Screening crystals of three elements for a target volume per atom

Calculations with r2SCAN+D3(BJ) in VASP are run on one candidate at a time to find which of 13 crystals of three elements has a volume per atom of 18.2 Å³, within 0.8 Å³.

Listed below is the mean atomic mass of each candidate, known beforehand.

| candidate | structure | mean atomic mass (u) |
|---|---|---|
| Pt2Se3S | Cm | 109.9 |
| P3H5O10 | P-1 | 14.3 |
| AlBN2 | Pmm2 | 16.5 |
| AlB3N4 | Pmm2 | 14.4 |
| WMo3Se8 | Pm | 92.0 |
| Pt3SnTe8 | C2/m | 143.7 |
| CsAgO | Cmcm | 85.6 |
| Mo4SeS7 | Cm | 57.3 |
| ZrTeSe2 | Pm | 94.2 |
| Ta3NbS8 | R3m | 74.4 |
| SrPbCl4 | P4/nmm | 72.8 |
| MgZnI4 | P2/m | 99.5 |
| Al2AsN | P3m1 | 35.7 |

In crystals of three elements, as earlier results show, a larger volume per atom mostly accompanies a higher mean atomic mass. The search uses this as a guide. Starting with Pt2Se3S, the calculated volume per atom is 20.4 Å³. Too high, so the search moves to a lower mean atomic mass and takes MgZnI4, with 99.5 u. The result is 33.1 Å³. The rule of thumb fails for MgZnI4, whose result lies further from the target. The mean atomic mass is not the only factor. The search goes on. As the value is above the target, AlBN2 is chosen next for its lower mean atomic mass of 16.5 u. It yields 11.6 Å³. Drawing a straight line through the last two points gives a mean atomic mass of roughly 42.0 u. Nearest among the rest is Al2AsN (35.7 u), yielding 14.4 Å³. By a linear estimate, the target corresponds to a mean atomic mass of about 61.8 u. Of the remaining candidates, Mo4SeS7 is closest at 57.3 u. Its result is 18.2 Å³. Close enough to 18.2 Å³, so this crystal is the one looked for.